Goal: find, among 9 crystals of space group Fm-3m, a crystal whose effective electron mass is within 0.02 mₑ of 0.61 mₑ. The effective electron mass of each candidate is calculated separately with WC in FLEUR. The structures had been relaxed with PBE before these calculations. The table below lists the band gap of every candidate, taken from earlier calculations.

```
candidate   band gap (eV)
Cs2AgAsCl6          1.201
SrCaSn2O6           1.052
Sr2HfGeO6           4.053
LiLaSn2O6           1.299
Cs2NaBiF6           4.965
ZrTiGe2O6           1.572
Cs2NaYF6            6.805
BaSrTi2O6           1.743
CsRbCd2F6           3.058
```

Among crystals of space group Fm-3m, a larger band gap has mostly gone with a larger effective electron mass in earlier results, and the search uses this as a guide.

1. The first candidate is ZrTiGe2O6, with an effective electron mass of 0.28 mₑ.
2. Too low. Next is BaSrTi2O6, whose band gap is larger at 1.743 eV. Result: 0.60 mₑ.

This is the crystal the search was looking for.